We have 9 crystals that contain fluorine and want the one whose minimum direct gap is 9.3 eV, give or take 0.2 eV. Using PBE in Elk, we compute the minimum direct gap candidate by candidate. The crystal structures had been relaxed beforehand, using r2SCAN. The table below gives the mean atomic mass of each candidate, which is known beforehand.

| candidate | structure | mean atomic mass (u) |
|---|---|---|
| CsCaF3 | cubic perovskite | 46.0 |
| BaCdPF | P4/nmm | 74.9 |
| LiF | rock salt | 13.0 |
| Na3TlF6 | Fm-3m | 38.7 |
| SrCdPF | P4/nmm | 62.5 |
| KZnF3 | cubic perovskite | 32.3 |
| Cs2ClF | R-3m | 80.1 |
| Na3InF6 | Fm-3m | 29.8 |
| CaCdPF | P4/nmm | 50.6 |

We can use a trend from earlier results. For crystals that contain fluorine, the minimum direct gap is mostly smaller where the mean atomic mass is higher. The first candidate, KZnF3, comes out at 5.7 eV. That is too low, so next we take a crystal with a lower mean atomic mass: LiF, whose mean atomic mass is 13.0 u. It gives 9.4 eV. LiF meets the target with 9.4 eV, after two runs in total.